**Determination of the biaxial strain in the (001) plane that gives V3C2F (P-4m2) a specified in-plane stress**

The task is to determine the biaxial strain in the (001) plane at which the in-plane stress of V3C2F (P-4m2) reaches 5.587 GPa, within 0.600 GPa. This is addressed by calculations with PBE in VASP. Calculations are available only at the following settings: -2.4, -1.2, +1.2 and +2.4 %.

The first run, at -1.2 %, gives -3.841 GPa. With the result too low, the next setting is chosen on the side indicated by physics: more stretching needs more tensile stress. The run at +1.2 % returns 3.630 GPa. Moving in the same direction, a run is made at +2.4 %, since the previous step fell short. It gives 6.873 GPa. No setting is found. The target of 5.587 GPa falls between the results of +1.2 % and +2.4 %, which are adjacent settings, and neither is within the tolerance. The result for +2.4 %, 6.873 GPa, is the closer of the two. Linear interpolation gives about +1.9 % as the setting that would meet the target.

The following table records all runs described above, in chronological order.

| strain (%) | in-plane stress (GPa) |
|---|---|
| -1.2 | -3.841 |
| 1.2 | 3.630 |
| 2.4 | 6.873 |